The ionisation energy of Ge2SeS (single layer) as a function of biaxial strain in its plane, with a search for a target value

For Ge2SeS (single layer), I want the biaxial strain in its plane that puts the ionisation energy at 4.25 eV, within 0.03 eV. The runs use r2SCAN in GPAW. I used structures that had been relaxed beforehand with PBEsol. My calculations cover -1.2, 0, +1.2 and +2.4 % and nothing else.

My first run is at 0 % and yields 4.46 eV.

Too high so far. Since a single run does not fix the direction, I run at +2.4 % as well and get 4.88 eV.

A straight line through the last two runs reaches the target at about -1.2 %. The nearest available setting is -1.2 %, which gives 4.24 eV.

It meets the target of 4.25 eV within the tolerance, so I made no further runs.

All runs mentioned so far are summarized below, in the order they were done.

| strain (%) | ionisation energy (eV) |
|---|---|
| 0 | 4.46 |
| 2.4 | 4.88 |
| -1.2 | 4.24 |